The question here is at which biaxial strain in its plane the effective electron mass of Cr3InCl4O4 (single layer) reaches 0.968 mₑ, within 0.010 mₑ. We answer it with PBEsol calculations in VASP. The available settings are limited to -1.5, -0.75, 0, +0.75 and +1.5 %.

Our first try is at 0 %, which gives 0.887 mₑ.

Since the value is too low and one run shows no direction, we add a run at -1.5 %. It comes out at 1.081 mₑ.

From a straight line through the previous two runs, the estimate is about -0.63 %. The next run is at -0.75 %, as near to it as we can get, giving 0.970 mₑ.

The result falls within the tolerance, so the search is finished after three runs.

The following table gathers every run described so far, listed in the order they were made.

```
strain (%)  electron mass (mₑ)
0                        0.887
-1.5                     1.081
-0.75                    0.970
```